For KScO2 (R-3m), we ask which biaxial strain in the (0001) plane gives a maximum zone-centre phonon frequency without LO shift of 507 cm⁻¹, with a tolerance of 1 cm⁻¹, and answer it with MACE-MPA-0 runs in MACE 0.3.16. Runs can be performed at -1.6, -0.8, 0, +0.8 and +1.6 %, but not at any intermediate setting.

Our first run is at 0 % and gives 500 cm⁻¹. The value is below the target. A second run at +1.6 % is needed to find the direction, and gives 487 cm⁻¹. A straight line through the last two runs reaches the target at about -0.86 %. The nearest available setting, -0.8 %, gives 507 cm⁻¹. This lies within the tolerance, which completes the search.